# Matching a set density of states near the Fermi level across crystals that contain scandium

This entry searches 11 crystals that contain scandium for a density of states near the Fermi level of 1.7 states/eV per atom. A deviation of 0.1 states/eV per atom is accepted. Each candidate is calculated in turn with PW91 in VASP. The crystal structures had been relaxed beforehand with PBE. For each candidate, the mean atomic mass is known in advance:

<table>
<tr><th>candidate</th><th>mean atomic mass (u)</th></tr>
<tr><td>Sc2MnSiN4 (P-6m2)</td><td>28.6</td></tr>
<tr><td>ScTaCo2 (P4/mmm)</td><td>85.9</td></tr>
<tr><td>Sc2CuSiN4 (P-6m2)</td><td>29.7</td></tr>
<tr><td>Sc2Pb (P6_3/mmc)</td><td>99.0</td></tr>
<tr><td>Sc2Tl (P6_3/mmc)</td><td>98.1</td></tr>
<tr><td>ScInBiN (P3m1)</td><td>95.7</td></tr>
<tr><td>Sc2CrSiN4 (P-6m2)</td><td>28.3</td></tr>
<tr><td>Sc2Ni2I3N3 (P-6m2)</td><td>63.0</td></tr>
<tr><td>Sc2Al (P6_3/mmc)</td><td>39.0</td></tr>
<tr><td>Sc2In (P6_3/mmc)</td><td>68.2</td></tr>
<tr><td>Sc2Ni2Br3N3 (P-6m2)</td><td>48.9</td></tr>
</table>

Earlier results for crystals that contain scandium show a trend. Those with a higher mean atomic mass mostly have a higher density of states near the Fermi level. This guides the choice of candidate. The search starts with Sc2MnSiN4. The result is 0.3 states/eV per atom. The result falls short. Next comes Sc2Pb, with a higher mean atomic mass of 99.0 u. The calculation gives 1.7 states/eV per atom. The target of 1.7 states/eV per atom is met by Sc2Pb, with 1.7 states/eV per atom. The search used two runs.